One of 9 crystals of space group P-43m that contain tellurium is wanted whose minimum optical phonon frequency is 10 cm⁻¹ within 2 cm⁻¹. The minimum optical phonon frequency comes from PBEsol runs in the unnamed plane-wave code, one crystal per run. The mean nearest-neighbour distance of each candidate is known from earlier calculations:

| candidate | mean nearest-neighbour distance (Å) |
|---|---|
| MgHg3Te4 | 2.80 |
| Be4Te3O | 2.02 |
| Mg3ZnTe4 | 2.70 |
| Mg3BeTe4 | 2.59 |
| BeCu3Te4 | 2.44 |
| Mg3HgTe4 | 2.79 |
| Hg3PbTe4 | 2.87 |
| Mg3CdTe4 | 2.79 |
| ZnHg3Te4 | 2.71 |

The mean nearest-neighbour distance serves as a guide here, since earlier results for crystals of space group P-43m that contain tellurium show that a larger mean nearest-neighbour distance mostly comes with a lower minimum optical phonon frequency.

Starting with Mg3ZnTe4, the minimum optical phonon frequency comes out at 51 cm⁻¹.

The value exceeds the target, so the next candidate has a larger mean nearest-neighbour distance. Hg3PbTe4, at 2.87 Å, gives 10 cm⁻¹.

That is the crystal sought. Search complete after two runs.